Using VASP 6.6.1 at the r2SCAN level, we searched for the pressure giving Si2SnO6 (C222) a mean nearest-neighbour distance of 1.6291 Å, within 0.0010 Å. We can carry out calculations at 0, 2.5, 5 and 7.5 GPa, and at no other settings.

Starting at 0 GPa, we obtain 1.6452 Å. Because pressure usually brings the atoms closer together, a result that is too high calls for a move towards 5 GPa. That run gives 1.6322 Å. The result moved towards the target without reaching it. Going further, to 7.5 GPa, gives 1.6274 Å. No setting meets the tolerance. The target of 1.6291 Å lies between the results for the neighbouring settings 5 GPa and 7.5 GPa, but neither is close enough. The closer is 7.5 GPa, at 1.6274 Å. A straight line between the two results reaches the target at about 6.6 GPa.